**Films with (11-20) faces: which one has the wanted surface energy**

The target is a surface energy of 0.249 J/m², with a tolerance of 0.060 J/m². There are 10 films with (11-20) faces to choose from. Each surface energy comes from a MACE-MPA-0 calculation in MACE. The following values of the mean nearest-neighbour distance were calculated earlier. There is one per candidate.

| candidate | crystal structure | film | mean nearest-neighbour distance (Å) |
|---|---|---|---|
| Cs4CdAsP(11-20) | R3m | 6.2 Å | 3.0926 |
| Al2GaAs3(11-20) | P3m1 | 6.0 Å | 2.4457 |
| Nb4CS2N(11-20) | P-3m1 | 6.6 Å | 2.2181 |
| Si3Ge5C2(11-20) | R3m | 5.4 Å | 2.0876 |
| Al2GaInN4(11-20) | P3m1 | 4.9 Å | 1.8866 |
| NbCrC2(11-20) | P-6m2 | 5.8 Å | 1.9883 |
| MgBeHgS3(11-20) | P3m1 | 5.8 Å | 2.2561 |
| GaInSb2(11-20) | P3m1 | 4.4 Å | 2.6882 |
| MgCd2Te2Se(11-20) | P3m1 | 6.7 Å | 2.7039 |
| SiGePbC(11-20) | P3m1 | 3.8 Å | 2.0518 |

Among films with (11-20) faces, a larger mean nearest-neighbour distance usually goes with a lower surface energy. The search uses this to pick the next candidate.

1. Candidate one is Al2GaInN4(11-20). Its calculated surface energy is 1.609 J/m².
2. This is too high. So a crystal with a larger mean nearest-neighbour distance is next: GaInSb2(11-20), with 2.6882 Å. It gives 0.327 J/m².
3. The linear estimate for the mean nearest-neighbour distance is about 2.7370 Å. Of the remaining crystals, MgCd2Te2Se(11-20) is closest, at 2.7039 Å. The value is 0.220 J/m².

The search is complete after three runs. This crystal meets the target.